For Al2Ga2InP5 (R3m) I looked for the biaxial strain in the (11-20) plane that gives a strain normal to the plane of −1.7 %, accepting a deviation of up to 0.2 %. The calculations were done with PBEsol in VASP 6.6.1. Runs are available only at -3, -1.5, +1.5 and +3 %.

My first setting was −3 %, which gives 2.2 %. It is known that a crystal that is stretched in a plane usually gets thinner across it. The value I have is too high, so I stepped to −1.5 % on the appropriate side and obtained 1.0 %. A linear estimate from the last two points puts the target near +1.9 %. I ran the closest setting, +1.5 %, and got −0.9 %. The straight line through the last two results meets the target at about +2.8 %. At +3 %, the closest setting, the result is −1.6 %. This meets the target: at +3 % the result is −1.6 %. The search took four runs.

I list the runs here in the sequence in which I carried them out.

```
strain (%)  normal strain (%)
−3                        2.2
−1.5                      1.0
1.5                      −0.9
3                        −1.6
```